Finding a match for a specified maximum zone-centre phonon frequency without LO shift among crystals that contain germanium

The goal was to identify which of 12 crystals that contain germanium has a maximum zone-centre phonon frequency without LO shift of 166.0 cm⁻¹ to within 30.0 cm⁻¹. For this purpose, the maximum zone-centre phonon frequency without LO shift was calculated with PET-MAD-S 1.6 in UPET, one candidate after another. Values of the volume per atom for all candidates are available from earlier calculations and are listed below.

```
candidate,structure,volume per atom (Å³)
ZnAlGe,P4mm,17.46
SiGe2,C2/m,21.86
Ge2Bi2Te5,Cm,33.38
ZrSi5Ge4C2,Pm,17.08
WSiGe,I4mm,14.18
Cs2GeSnI6,P4/mmm,45.11
Cu2GeSbP,P4mm,18.82
Ba2SiGeF12,C2/m,13.46
GaInGeS4,I-4m2,20.17
Ge2BiSbTe5,Cm,32.80
Si5Ge2SnC4,P3m1,14.29
Sr6GeSN2,P4/mmm,26.45
```

Earlier results for crystals that contain germanium link a larger volume per atom to a lower maximum zone-centre phonon frequency without LO shift in most cases, and this tendency served as a guide in choosing among them. The first candidate, Si5Ge2SnC4, gives a maximum zone-centre phonon frequency without LO shift of 873.5 cm⁻¹. The value exceeds the target, and we therefore selected Cs2GeSnI6, whose volume per atom of 45.11 Å³ is larger. Its calculation gives 122.3 cm⁻¹. The value falls short of the target, and we therefore selected Ge2Bi2Te5, whose volume per atom of 33.38 Å³ is smaller. Its calculation gives 166.2 cm⁻¹. With agreement within the tolerance, this crystal is the one sought, found after three runs.